At which pressure does the volume per atom of TiCu (P4/nmm) reach 12.8 Å³, within 0.1 Å³? Calculations with PET-MAD-S 1.6 in UPET answer this. Runs can be made at 0, 4, 8 and 16 GPa only.

The search starts at 0 GPa. This gives 14.1 Å³.

The last result was too high. In general, pressure lowers the volume per atom. This led to 8 GPa as the next setting, with a result of 13.4 Å³.

A linear estimate from the last two runs puts the target near 14.9 GPa. The closest setting is 16 GPa, which gives 12.8 Å³.

This is within the tolerance, and the search ended.

A full list of the runs follows. The table keeps the order in which they were made.

| pressure (GPa) | volume per atom (Å³) |
|---|---|
| 0 | 14.1 |
| 8 | 13.4 |
| 16 | 12.8 |